Among 12 crystals of three elements, the search looks for one with a maximum zone-centre phonon frequency without LO shift of 252.04 cm⁻¹ (within 20.00 cm⁻¹). Each candidate is calculated separately with PBEsol in Quantum ESPRESSO.

Previous calculations provide the bulk modulus of each candidate. They are summarised in the table below.

\begin{tabular}{lrr}
\hline
candidate & structure & bulk modulus (GPa) \\
\hline
LiMgAs & Pnma & 46.52 \\
AlGeP & P3m1 & 79.67 \\
Au4BrN & P-43m & 78.28 \\
ZrAl2Ru & F-43m & 158.80 \\
HfSnO4 & Cmmm & 206.74 \\
SrCa2Se3 & P-3m1 & 49.76 \\
In3Sb2P & Imm2 & 49.41 \\
Ba2SbCl & R-3m & 22.92 \\
Mg2SiSe4 & spinel & 64.21 \\
Cd2SeS & P-6m2 & 75.84 \\
KScTe2 & R-3m & 33.38 \\
Ti3InN4 & Pm-3m & 260.06 \\
\hline
\end{tabular}

Earlier results for crystals of three elements show that those with a higher bulk modulus mostly have a higher maximum zone-centre phonon frequency without LO shift. This guides the choice of candidates. The search starts with Ti3InN4, whose maximum zone-centre phonon frequency without LO shift turns out to be 626.30 cm⁻¹. Too high, so the next choice is Au4BrN, whose bulk modulus is lower (78.28 GPa). The result is 656.96 cm⁻¹. The result for Au4BrN moved away from the target, against the rule of thumb. So the bulk modulus is not all that counts, and the search continues. To bring the result down, the search picks a crystal with a lower bulk modulus: Ba2SbCl (22.92 GPa). It gives 122.75 cm⁻¹. A linear estimate from the last two results places the target near a bulk modulus of 36.32 GPa. The closest remaining candidate is KScTe2, at 33.38 GPa. It gives 239.80 cm⁻¹. This is the crystal that was looked for, found after four runs.